**Which of the films that contain aluminium has the wanted electron affinity**

The target is an electron affinity of 4.42 eV, within 0.03 eV. There are 11 films that contain aluminium to choose from. Each is calculated in turn with LDA in SIESTA. These calculations start from structures relaxed with a different method, r2SCAN.

We start from known values of the band gap. Earlier calculations give them for all candidates, as listed below.

| candidate | crystal structure | film | band gap (eV) |
|---|---|---|---|
| Al2O3(11-20) | R3m | 7.5 Å | 3.23 |
| AlGa2SbAs2(11-20) | P3m1 | 4.1 Å | 1.57 |
| AlGaPN(11-20) | P3m1 | 8.7 Å | 0.67 |
| TaAlO4(100) | C2/m | 5.8 Å | 4.13 |
| Li3AlGa2Se3S3(010) | Cm | 11.0 Å | 2.05 |
| Al3GaInP5(11-20) | R3m | 7.8 Å | 1.31 |
| Al2Ga3Sb4As(100) | Imm2 | 8.6 Å | 0.54 |
| AlGa4InN6(010) | Cm | 14.7 Å | 1.82 |
| YAlO3(11-20) | R-3c | 10.5 Å | 4.09 |
| Al2GaInN4(100) | I-4 | 6.8 Å | 0.28 |
| AlN(110) | rock salt | 10.0 Å | 1.20 |

We choose candidates using a trend in earlier results for films that contain aluminium. In these, the electron affinity is mostly smaller when the band gap is larger.

Al2O3(11-20) is the first candidate. It gives 3.79 eV. The result is below the target. The next choice is AlGa4InN6(010), with a smaller band gap of 1.82 eV. It gives 4.43 eV. This is the crystal we were looking for. No more candidates are needed.